### Screening crystals of space group C2/m that contain oxygen by their shear modulus

This search asks which of 11 crystals of space group C2/m that contain oxygen reaches a shear modulus of 77.4 GPa, within 2.0 GPa. We use MACE-MPA-0 in MACE and calculate one candidate at a time. The following table gives, for each candidate, the formation energy found in earlier calculations.

| candidate | formation energy (eV/atom) |
|---|---|
| ThHf2O6 | -3.81 |
| HfTi2SiO8 | -3.16 |
| LiAu7O4 | -0.27 |
| Zr2TiTaO8 | -3.25 |
| Al2GaAg3O6 | -1.85 |
| Al3Cu2AgO6 | -2.16 |
| Mg4SiGeO8 | -2.63 |
| Mg2CdHg3O6 | -1.36 |
| NaLaSn2O6 | -2.17 |
| Mg2ZnCd3O6 | -1.72 |
| Zr3Si2O10 | -3.06 |

Among crystals of space group C2/m that contain oxygen, earlier results show that the shear modulus is mostly lower when the formation energy is higher. This guided which candidate we tried.

1. We start with Al3Cu2AgO6. Its shear modulus is 73.2 GPa.
2. The result is below the target. Following the rule of thumb, we turn to a lower formation energy and try Mg4SiGeO8 (-2.63 eV/atom), which gives 78.5 GPa.

With 78.5 GPa, Mg4SiGeO8 is a crystal that meets the target. That took two runs.